The question addressed here is which thickness of a film with (001) faces gives SiO2 (P4_12_12) an electron affinity of 4.72 eV, to within 0.01 eV. Runs are carried out with PBE in CP2K 2026.2. Runs may be carried out at 5.3, 7.1, 8.9 and 10.7 Å, and at no other settings.

Starting at 10.7 Å yields 4.61 eV. Next is 8.9 Å, which gives 4.68 eV. It was chosen because the first run, at an extreme of the range, gave a value below the target, so only one side of the range was left to search. The last step went the right way but not far enough, so the next run is at 7.1 Å, further on. It gives 4.73 eV. This is within tolerance of the target, so the search ends here.